## A target density sought across crystals of space group I-4 that contain tellurium

Calculations with MACE-MPA-0 in MACE are used to find, among 12 crystals of space group I-4 that contain tellurium, one whose density equals 4.8 g/cm³ within 0.1 g/cm³. One candidate is calculated at a time. The candidates and their known mean atomic mass are as follows.

| candidate | mean atomic mass (u) |
|---|---|
| AlGaAg2Te4 | 103 |
| AlAgPbTe4 | 122 |
| Al2CdTe4 | 97 |
| AlInAg2Te4 | 108 |
| HfSnTe4 | 135 |
| MgZnAlCuTe4 | 86 |
| Lu4GeSnTe2 | 143 |
| Ba2WTeO8 | 60 |
| Ga2CdTe4 | 109 |
| ZnCu2SiTe4 | 91 |
| In2CdTe4 | 122 |
| MgHg4Te4Se | 142 |

Among crystals of space group I-4 that contain tellurium, a higher mean atomic mass has mostly gone with a higher density in earlier results, and the search uses this as a guide.

The first calculation, for HfSnTe4, yields 5.6 g/cm³.

To bring the result down, a crystal with a lower mean atomic mass is chosen, namely Al2CdTe4 at 97 u, and it yields 4.7 g/cm³.

This crystal is the one that was sought, and the search ends here.